Search over strain along [11-20] under uniaxial stress for a given density of Mo2SeS3 (P3m1)

At which strain along [11-20] under uniaxial stress does the density of Mo2SeS3 (P3m1) come to 5.367 g/cm³, within 0.007 g/cm³? Calculations with PET-MAD-S 1.6+D3(BJ) in UPET are used to answer this. Results can be obtained for 0, +1.2, +2.4 and +3.6 %, and for no setting in between or beyond.

The search begins at 0 %, which gives 5.501 g/cm³. The last result is too high. Given that stretching a crystal usually lowers its density, the search moves to +1.2 %. This setting yields 5.457 g/cm³. A linear estimate based on the last two runs gives roughly +3.7 %. The next run uses +3.6 %, nearest to that, and yields 5.363 g/cm³. The result lies close enough to the target of 5.367 g/cm³, so no further run is needed.